Searching crystals that contain oxygen for a crystal with a wanted band gap

Which of 15 crystals that contain oxygen has a band gap of 2.905 eV, within 0.200 eV? We calculate the band gap one candidate at a time with PBE+D3 in CP2K 2026.2. Structural relaxation was done separately, with PBE. We list the known mean atomic mass for each candidate here.

```
candidate,structure,mean atomic mass (u)
NaLi3C2O6,C2/m,13.65
Si2GeSnO8,P3,31.29
Mg3Cd2O5,Immm,37.77
In2Ge2O7,Fd-3m,44.26
LiZnP2HO7,P-1,20.61
LiCuO,I4/mmm,28.83
Ag2O3,Fdd2,52.75
AlGaO3,R-3c,28.94
BaSnO3,R32,60.81
SiO2,Pna2_1,20.03
Ba2TlCuO5,P4/mmm,69.18
SnSiO4,Pmn2_1,35.13
Si2Sb2O,I4/mmm,63.14
Li16Sb2N8O,R-3,17.87
GeO2,P4_12_12,34.88
```

For crystals that contain oxygen, earlier results suggest that the band gap is mostly smaller where the mean atomic mass is higher, and the search follows this trend.

Starting with In2Ge2O7, we obtain a band gap of 0.990 eV. Since the value falls short, we try AlGaO3, whose mean atomic mass is lower at 28.94 u. It gives 2.834 eV. This crystal fits the search, and no further candidates need to be checked.